**InGeTe3 (R-3): setting the volume per atom by adjusting the biaxial strain in the (0001) plane**

You wanted to know what biaxial strain in the (0001) plane brings the volume per atom of InGeTe3 (R-3) to 31.219 Å³, give or take 0.100 Å³. I ran rev-vdW-DF2 calculations in Quantum ESPRESSO to find out. The set-up only allows runs at -4.5, -3, -1.5 and 0 %, so I can't check any intermediate values.

At 0 %, the starting point, the result was 31.788 Å³. Because stretching a crystal usually gives it more volume, a value that is too high tells you which side of the range to search. I therefore went to −3 % and got 30.579 Å³. Fitting a straight line to the last two runs points to about −1.4 %. The run at −1.5 %, as close to that as the settings allow, gave 31.157 Å³. That falls within the tolerance, so no further runs were needed.